The aim is to find which of 12 crystals of space group P6_3mc has a bulk modulus of 31 GPa, within 7 GPa. The bulk modulus is calculated with PET-OMAD-S in UPET, one candidate at a time. From earlier calculations, the mean nearest-neighbour distance is known for every candidate. The values are shown below.

| candidate | mean nearest-neighbour distance (Å) |
|---|---|
| BeHgS2 | 2.19 |
| MoSiC2 | 1.92 |
| MgZnSe2 | 2.47 |
| Mg2Pt3O8 | 2.00 |
| NaHgP | 2.62 |
| TaInC2 | 2.06 |
| NbInC2 | 2.05 |
| SiC | 1.89 |
| TiSiC2 | 1.92 |
| HgS | 2.54 |
| CsSnP | 2.90 |
| CdHgS2 | 2.53 |

Earlier results for crystals of space group P6_3mc indicate that the mean nearest-neighbour distance and the bulk modulus mostly move in opposite directions. Candidates with a larger mean nearest-neighbour distance are therefore expected to have a lower bulk modulus.

For the first candidate, TaInC2, the calculated bulk modulus is 148 GPa. The result lies above the target, so the search turns to NaHgP, whose mean nearest-neighbour distance of 2.62 Å is larger. Its calculated value is 32 GPa. Since this result is within the tolerance of the target value, the search among the candidates is complete.